A change in volume per atom of 2.9 %, within 0.1 %, was sought among 8 antimony-doped crystals that contain sulfur by calculating one candidate at a time with PET-OMAD-S in UPET.

Earlier calculations have provided the distance to the site's neighbours for each candidate. These values are given below.

```
candidate   crystal structure                                                                defect  mean distance to neighbours (Å)
HgS                    P6_3mc                                            Sb-doped, cell of 36 atoms                           2.6404
SnPbSeS                   R3m                                            Sb-doped, cell of 28 atoms                           2.8522
HfSnS4                   P2_1                                            Sb-doped, cell of 24 atoms                           2.5377
TaPbS2               P6_3/mmc                                            Sb-doped, cell of 32 atoms                           2.8474
Cd3HgSe2S2               Pmm2                                            Sb-doped, cell of 32 atoms                           2.6944
PtS                    P4_2/m                                            Sb-doped, cell of 32 atoms                           2.6269
Pb2SeS                   R-3m  Sb-doped, +1.5% biaxial strain in the (0001) plane, cell of 28 atoms                           2.8531
Mg2Pb4SeS5               P3m1                                            Sb-doped, cell of 36 atoms                           2.8411
```

Among antimony-doped crystals that contain sulfur, a larger distance to the site's neighbours has been found in earlier results to go mostly with a smaller change in volume per atom, and the choice of candidates was guided accordingly.

A value of −0.5 % was obtained for the first candidate, Sb-doped TaPbS2. A crystal with a smaller distance to the site's neighbours was needed after this low value, and Sb-doped Cd3HgSe2S2, at 2.6944 Å, was calculated, giving 1.9 %. By a linear estimate from the two latest results, the target corresponds to a distance to the site's neighbours of about 2.6306 Å. The closest remaining candidate, Sb-doped PtS at 2.6269 Å, yielded 2.9 %. With 2.9 %, Sb-doped PtS lies within the tolerance of the target. The search required three runs.